### A target maximum zone-centre phonon frequency without LO shift among crystals that contain vanadium

The task is to find, among 12 crystals that contain vanadium, one whose maximum zone-centre phonon frequency without LO shift is 755 cm⁻¹, within 30 cm⁻¹. Candidates are calculated one after another with PET-OMat-S in UPET 0.3.1.

From earlier calculations, the mean nearest-neighbour distance of each candidate is already known:

```
candidate     structure  mean nearest-neighbour distance (Å)
V4Pd5Pt3             C2                                 2.68
V2Zn5Al            C222                                 2.70
TaVCo2           P4/mmm                                 2.51
VPO4                I-4                                 1.61
TiTa2VGe4          P2/m                                 2.56
GdV2Ge2          I4/mmm                                 2.64
MgV2SnO8           Amm2                                 1.87
TiVP2              Imm2                                 2.43
Ca2ZrVO6         P4/mmm                                 2.10
Mg4Sc2NbVSb4       C222                                 2.92
NbVAs4               Cm                                 2.59
V3In3N8             P-6                                 1.86
```

For crystals that contain vanadium, earlier results show that the maximum zone-centre phonon frequency without LO shift is mostly lower where the mean nearest-neighbour distance is larger. We let this guide the search.

1. For TaVCo2, the first crystal calculated, the maximum zone-centre phonon frequency without LO shift is 252 cm⁻¹.
2. The result is below the target, which points to a crystal with a smaller mean nearest-neighbour distance. For V3In3N8, with a mean nearest-neighbour distance of 1.86 Å, the value obtained is 879 cm⁻¹.
3. The linear estimate from the last two results points to a mean nearest-neighbour distance near 1.99 Å. The nearest remaining crystal is Ca2ZrVO6 (2.10 Å), which gives 826 cm⁻¹.
4. Following a straight line through the last two points, we look for a mean nearest-neighbour distance near 2.42 Å. That leads to TiVP2 (2.43 Å), with a result of 384 cm⁻¹.

The search comes up empty this time. Every result so far, together with the rule we followed, points to a mean nearest-neighbour distance between 2.10 Å and 2.43 Å for the wanted crystal. Yet no untried candidate has a value in that window. Ca2ZrVO6 came closest, with 826 cm⁻¹.